The aim is to find the share of Mg replaced by Ti at which MgB2 (P6/mmm) has a volume per atom of 8.584 Å³, within 0.050 Å³. Each run is a PBEsol calculation in VASP 6.6.1. The search is limited to the settings 0, 25, 50, 75 and 100 %, since runs are possible there and nowhere else.

A first run at 50 % gives 8.835 Å³.

The value lies above the target. Since the direction is not yet known, a second run follows at 25 %. It gives 9.119 Å³.

Drawing a straight line through the last two results puts the target near 72 %. The next run is at 75 %, the nearest setting available, and gives 8.590 Å³.

This is within the tolerance. The search is complete.